# Screening crystals that contain indium by effective hole mass

Using VASP at the PBE level, we looked for a crystal among 10 crystals that contain indium whose effective hole mass is 0.121 mₑ, within 0.030 mₑ, one calculation at a time. The geometries used here come from an earlier relaxation with PBEsol. The table gives the band gap of each candidate, taken from earlier calculations.

| candidate | band gap (eV) |
|---|---|
| AlInAs2 (P-4m2) | 0.7 |
| AlInS3 (Cm) | 1.6 |
| GaInN2 (Cm) | 0.5 |
| LiIn2CuTe4 (I-4) | 0.7 |
| Al3GaIn4As8 (I-4m2) | 0.4 |
| AlInS3 (R-3) | 1.5 |
| Al2Ga3InAsN5 (P3) | 1.4 |
| Ga5InN6 (R3) | 1.4 |
| NaInS2 (Pna2_1) | 2.2 |
| InTlTeSe (Ima2) | 0.4 |

For crystals that contain indium, earlier results show that a larger band gap mostly goes with a larger effective hole mass. The choice of candidate follows this.

The first candidate is Al3GaIn4As8, with an effective hole mass of 0.089 mₑ. Too low. A larger band gap should help, so AlInAs2 (0.7 eV) comes next, giving 0.125 mₑ. This meets the target of 0.121 mₑ, so it is the crystal in question.